### Selection among crystals that contain palladium by formation energy

The aim is to identify which of 11 crystals that contain palladium has a formation energy of 0.178 eV/atom, within 0.040 eV/atom. The formation energy is calculated for one candidate at a time, using SevenNet-l3i5 in SevenNet. For all candidates, the volume per atom has already been calculated. The values are collected below.

```json
[
  {"candidate": "NiAu2PdSn4", "structure": "P-3m1", "volume per atom (Å³)": 21.2},
  {"candidate": "NiPdPt2Ge4", "structure": "P2_1", "volume per atom (Å³)": 16.0},
  {"candidate": "CoNi2Pd", "structure": "F-43m", "volume per atom (Å³)": 12.1},
  {"candidate": "Cu2PdSn", "structure": "Heusler", "volume per atom (Å³)": 15.1},
  {"candidate": "PdPt2IrSi4", "structure": "Pm", "volume per atom (Å³)": 15.2},
  {"candidate": "FeNiPd2", "structure": "P2/m", "volume per atom (Å³)": 13.7},
  {"candidate": "Zr4PdPt3Si4", "structure": "Pm", "volume per atom (Å³)": 16.6},
  {"candidate": "Mn2Pd", "structure": "CdI2 type", "volume per atom (Å³)": 11.9},
  {"candidate": "Mg3Ni8Pd", "structure": "P-4m2", "volume per atom (Å³)": 13.0},
  {"candidate": "La9Pd4Pt2", "structure": "P1", "volume per atom (Å³)": 28.3},
  {"candidate": "SrLaPd4As4", "structure": "C2/m", "volume per atom (Å³)": 20.2}
]
```

Earlier results for crystals that contain palladium show that those with a larger volume per atom mostly have a lower formation energy. This relation is used to guide the choice of candidates.

The first calculation is carried out for NiPdPt2Ge4 and yields a formation energy of -0.443 eV/atom. Being below the target, this result points to a crystal with a smaller volume per atom. CoNi2Pd, whose volume per atom is 12.1 Å³, gives 0.158 eV/atom. With this result the search is complete after two runs. The crystal matches 0.178 eV/atom within the tolerance.